## Matching the density to a target across crystals of two elements

Among 9 crystals of two elements, which reaches a density of 3.72 g/cm³ to within 0.50 g/cm³? Unnamed-code calculations with PBEsol, one candidate at a time, will tell.

The mean atomic mass of each candidate is already known:

| candidate | mean atomic mass (u) |
|---|---|
| Ta7In (Im-3m) | 173 |
| WB2 (P6/mmm) | 68 |
| Ni2Ir7 (P-31m) | 163 |
| LaCo5 (P6/mmm) | 72 |
| Si2C3 (R3m) | 18 |
| ZrSe (NiAs type) | 85 |
| Au3Sb (Pmmn) | 178 |
| MnNi (P4/mmm) | 57 |
| LaGa2 (P6/mmm) | 93 |

Among crystals of two elements, a higher mean atomic mass has mostly gone with a higher density in earlier results, and the search uses this.

First run: WB2, giving 13.11 g/cm³. The value exceeds the target, so the next candidate has a lower mean atomic mass. Si2C3, at 18 u, gives 3.16 g/cm³. The result is below the target. We move to a higher mean atomic mass and take MnNi (57 u), which gives 8.61 g/cm³. After three runs, the search ends without a match. The results so far and the search rule place the wanted mean atomic mass between 18 u and 57 u, but none of the untried candidates falls in that range. The closest result was that of Si2C3, at 3.16 g/cm³.